## Which of the crystals that contain zinc has the wanted formation energy

Which of these 11 crystals that contain zinc reaches a formation energy of -0.4094 eV/atom? A miss of up to 0.0400 eV/atom is allowed. We compute the formation energy of one candidate after another, using r2SCAN+rVV10 in VASP. The mean atomic mass is already known for every candidate. It is listed below.

```
candidate	structure	mean atomic mass (u)
ZnSnSe2	P-6m2	85.51
ZnCuO2	P4mm	40.23
MgZn2CdSeS3	Cm	55.33
ZnSe	NiAs type	72.18
MgZn2Sn3O6	P4mm	50.60
ZnPbSe2	P-6m2	107.63
Zn3CdSeS3	R3m	60.46
Zn4Te3S	P-43m	84.55
Mg2ZnGe3O6	Pm	35.66
ZnCdPb2O4	I4mm	82.02
ZnSn4PbN2	P-6m2	96.93
```

Among crystals that contain zinc, a higher mean atomic mass mostly goes with a higher formation energy. We use this to choose the next candidate.

Start with Mg2ZnGe3O6. The calculated formation energy is -1.7442 eV/atom. The result is below the target. We move to Zn4Te3S, with a higher mean atomic mass of 84.55 u. Its result is -0.6078 eV/atom. Drawing a straight line through the last two results suggests a mean atomic mass of about 93.09 u. Next is ZnSn4PbN2, which comes nearest with 96.93 u. It returns 0.3114 eV/atom. The last two results, joined by a straight line, point to a mean atomic mass of roughly 87.22 u. Next: ZnSnSe2 (85.51 u), result -0.4359 eV/atom. This is the crystal we were looking for.